To establish the biaxial strain in the (001) plane that gives TiTaRe2 (P2/m) a Fermi velocity of 5.46 ×10⁵ m/s, within 0.01 ×10⁵ m/s, a series of PBEsol calculations is run in GPAW 26.7.0. Prior to these calculations, the structures had been relaxed with PBE. Calculations are available only at -1.5, -1, -0.5 and 0 %.

The search begins at −0.5 %, where the result is 5.28 ×10⁵ m/s.

Since the result falls short of the target and the direction of the dependence is not yet known, a further run follows at −1 %. The result there is 5.37 ×10⁵ m/s.

On a linear estimate from the last two points, the target would be met at about −1.50 %. A run at −1.5 %, the nearest setting available, gives 5.46 ×10⁵ m/s.

The result meets the target of 5.46 ×10⁵ m/s within the tolerance, so the search stops after three runs.

For reference, all runs are collected in the table below in chronological order.

\begin{tabular}{lr}
\hline
strain (\%) & mean Fermi velocity (×10⁵ m/s) \\
\hline
-0.5 & 5.28 \\
-1 & 5.37 \\
-1.5 & 5.46 \\
\hline
\end{tabular}